To find out at which pressure the lattice parameter c of La2YTaO7 (Cmmm) equals 3.905 Å to within 0.001 Å, a series of PBEsol calculations was run in VASP 6.6.1. Only the settings 0, 2.5, 5, 7.5 and 10 GPa were available for the runs.

The first run, at 2.5 GPa, gives 3.899 Å.

Physics gives a clear hint here: pressure usually shortens the lattice parameters. With the value too low, the next setting to try was 0 GPa, and it produced 3.905 Å.

As this falls within the allowed deviation from 3.905 Å, the search stopped here, having taken two runs in total.